Matching a required formation energy within a set of crystals that contain tantalum

From 12 crystals that contain tantalum, a crystal is to be identified whose formation energy is -0.1831 eV/atom, within 0.0200 eV/atom. The formation energy is obtained one candidate at a time from r2SCAN calculations in the unnamed plane-wave code.

The mean atomic mass is known for every candidate and is given in the following table.

| candidate | structure | mean atomic mass (u) |
|---|---|---|
| ZrTa2MoSi2 | Fmm2 | 101 |
| TaNbRu2 | P4mm | 119 |
| TiTaWC | P-6m2 | 106 |
| ZrTaSi2 | R-3m | 82 |
| TaCuW2 | F-43m | 153 |
| TaPd3Rh5 | Imm2 | 113 |
| Ta3Nb4VC6N2 | Cm | 67 |
| TaW2MoCN3 | P3m1 | 87 |
| Ti2TaW5 | I4/mmm | 149 |
| TaAs2 | I4/mmm | 110 |
| TiTaVN3 | P-6 | 54 |
| TaMo2 | I4/mmm | 124 |

Among crystals that contain tantalum, a higher mean atomic mass has in earlier results mostly gone with a higher formation energy, and the search is guided accordingly.

1. For Ti2TaW5, the first candidate, the calculation gives -0.0068 eV/atom.
2. As the value exceeds the target, the next candidate should have a lower mean atomic mass. This is TaNbRu2, at 119 u, which gives -0.3218 eV/atom.
3. The last two results suggest, by a linear estimate, a mean atomic mass of about 132 u. TaMo2 is closest among those left, at 124 u. It yields -0.1791 eV/atom.

This crystal therefore satisfies the condition, and the search ends after three runs.